This section describes a search among 12 crystals that contain selenium for one whose density equals 5.56 g/cm³, within 0.10 g/cm³. Each candidate is calculated individually with optB86b-vdW in VASP. The mean atomic mass is already known for each candidate and is listed in the following table.

```
candidate            mean atomic mass (u)
Ge4TeSeS2 (Pm)                      70.15
Mo2TeSe3 (P-3m1)                    92.74
Al4TeSeS2 (P3m1)                    47.33
GeSe2 (CdI2 type)                   76.86
MgZn3TeSe2S (Pm)                    67.26
BaSe3 (P4/mbm)                      93.56
Zn3GeTeSe2S (Pm)                    73.30
NbFeSe2S2 (P-6m2)                   61.80
MgCd5Te3Se3 (P3m1)                 100.51
W2Se3S (P3m1)                      106.11
GeSb2Te2Se2 (I-4m2)                104.18
TiCdSeO2 (P4/mmm)                   54.25
```

Among crystals that contain selenium, a higher mean atomic mass has mostly been found together with a higher density in earlier results, and the search is directed accordingly.

NbFeSe2S2 is taken as the first candidate. The calculated density is 5.45 g/cm³. This is too low, so a crystal with a higher mean atomic mass is chosen next: Ge4TeSeS2, with a mean atomic mass of 70.15 u. It gives 4.99 g/cm³. For Ge4TeSeS2, the value departs from the target rather than approaching it. This indicates that other factors besides the mean atomic mass play a role. The search goes on. As the result is too low, a candidate with a higher mean atomic mass is taken next. For GeSe2 (76.86 u), the calculation gives 5.55 g/cm³. This crystal is therefore the one sought, and the search ends after three runs.